### A search among mercury-doped crystals for a given change in volume per atom

The question is which of the 13 mercury-doped crystals reaches a change in volume per atom of 1.32 % within 0.10 %. Each candidate gets its own calculation with PBE in VASP.

Earlier calculations give the distance to the site's neighbours for each candidate. They are listed below.

| candidate | crystal structure | defect | mean distance to neighbours (Å) |
|---|---|---|---|
| Sc3Al2InN6 | P3m1 | Hg-doped, cell of 36 atoms | 2.277 |
| Al3GaAsP3 | Pmm2 | Hg-doped, cell of 32 atoms | 2.550 |
| Mg3ZnTe4 | P-43m | Hg-doped, cell of 32 atoms | 2.872 |
| Y2O3 | R-3c | Hg-doped, cell of 30 atoms | 2.409 |
| ScGaInN3 | P3m1 | Hg-doped, cell of 24 atoms | 2.296 |
| AlGa2InSb4 | Pm | Hg-doped, cell of 32 atoms | 2.803 |
| MgCd3 | P6_3/mmc | Hg-doped, cell of 24 atoms | 3.144 |
| Al2AsP | P3m1 | Hg-doped, cell of 36 atoms | 2.604 |
| AlInCu2O4 | C2/m | Hg-doped, cell of 32 atoms | 2.413 |
| Cu3Au | Cu3Au type | Hg-doped, cell of 32 atoms | 2.712 |
| LiCdPO4 | C2 | Hg-doped, +1.6% biaxial strain in the (110) plane, cell of 35 atoms | 2.296 |
| AlGaCdS4 | P2 | Hg-doped, cell of 28 atoms | 2.591 |
| BaMg2Al2 | Cm | Hg-doped, cell of 30 atoms | 2.908 |

The candidates are mercury-doped crystals. In earlier results for such crystals, a larger distance to the site's neighbours mostly went with a smaller change in volume per atom. This rule guides the search.

Hg-doped Al2AsP goes first and gives 1.06 %. The result is below the target, so a crystal with a smaller distance to the site's neighbours comes next. This is Hg-doped Al3GaAsP3, with 2.550 Å. Its result is 1.26 %. Its value meets the target of 1.32 %. This is the crystal that was looked for.